## Screening crystals that contain aluminium by effective electron mass

Looking among 14 crystals that contain aluminium for an effective electron mass of 0.37 mₑ within 0.02 mₑ. Effective electron mass is calculated for one candidate at a time, with PBE in VASP. From earlier calculations, the candidates have the following band gaps.

| candidate | structure | band gap (eV) |
|---|---|---|
| Al2GaAs2P | I-4m2 | 1.304 |
| La2LuAlO6 | P3m1 | 2.470 |
| Al3GaAs3N | Cm | 0.559 |
| AlN | zinc blende | 3.306 |
| Al3AsN2 | Cmc2_1 | 1.922 |
| VZn4AlO8 | P2/m | 0.618 |
| Al2Ga2SnO8 | C2/m | 2.498 |
| Y4AlInN6 | Pmmn | 0.949 |
| Lu3ScAl2Ga2O12 | R3 | 4.219 |
| AlInHgTe2Se2 | C2 | 0.800 |
| ScAlGa2As4 | Pm | 0.590 |
| Al2GaIn2N5 | R3m | 0.727 |
| Al4GaIn2As7 | Imm2 | 0.545 |
| Al4SbAs2P | P3m1 | 0.428 |

The choice is guided by earlier results for crystals that contain aluminium: where the band gap is larger, the effective electron mass is mostly larger.

Beginning with Lu3ScAl2Ga2O12, the result is 0.43 mₑ.

To bring the result down, AlN was tried, having a smaller band gap of 3.306 eV. It gives 0.38 mₑ.

It is within tolerance, so this is the crystal sought.